Calculations with HSE06@PBE in GPAW serve to determine the biaxial strain in the (0001) plane at which GaS (P6_3/mmc) reaches a minimum direct gap of 2.34 eV, within 0.04 eV. PBE+D3(BJ) was used beforehand to relax the crystal structures. Calculations can be carried out only at the following settings: -1.6, -0.8, 0, +0.8 and +1.6 %.

Starting at 0 %, the result is 2.53 eV. A second run at +0.8 % is needed, as the value is too high and one point does not show the direction. It gives 2.32 eV.

This is within the tolerance of the target, and the search ends. For exactly 2.34 eV, interpolation between runs gives about +0.724 %.